At which pressure does the volume per atom of Sr2HfPbO6 (Fm-3m) reach 14.45 Å³, within 0.02 Å³? r2SCAN calculations in VASP 6.6.1 answer this. The answer is limited to the computed settings, which are 0, 1.5, 3 and 4.5 GPa.

First run: 1.5 GPa, giving 14.32 Å³. So far the value is too low. It is known that pressure lowers the volume per atom. Accordingly 0 GPa is tried next and yields 14.45 Å³. This satisfies the tolerance. No more settings are tried.